We're looking through 8 crystals of space group I-4 that contain arsenic for an elastic constant C44 of 49.8 GPa, with a tolerance of 0.7 GPa. The elastic constant C44 of each candidate is calculated with PBEsol in the unnamed code as we go.

We can write down the formation energy for each candidate, since earlier calculations already give it:

```
candidate	formation energy (eV/atom)
Al5AsP4	-0.549
Ga5AsP4	-0.389
ZnCdSi2As4	-0.127
In5AsP4	-0.205
Al4GaAs5	-0.412
MgBeSi2As4	-0.202
Be2GeSnAs4	-0.153
Cd2SiGeAs4	-0.078
```

We can lean on earlier results here. For crystals of space group I-4 that contain arsenic, a higher formation energy mostly comes with a lower elastic constant C44. Our first calculation is for Al5AsP4, which comes to 57.8 GPa. That is too high, so a crystal with a higher formation energy comes next: Ga5AsP4, with a formation energy of -0.389 eV/atom. It gives 64.8 GPa. Here the rule of thumb fails, since Ga5AsP4 ends up further from the target, so something besides the formation energy plays a part. To bring the value down, the search moved to a higher formation energy: Cd2SiGeAs4, with -0.078 eV/atom, gave 41.5 GPa. If the change between the last two results were linear, the target would sit at a formation energy of about -0.189 eV/atom. Among those left, MgBeSi2As4 is closest at -0.202 eV/atom. It gives 49.8 GPa. So this is the crystal we were looking for.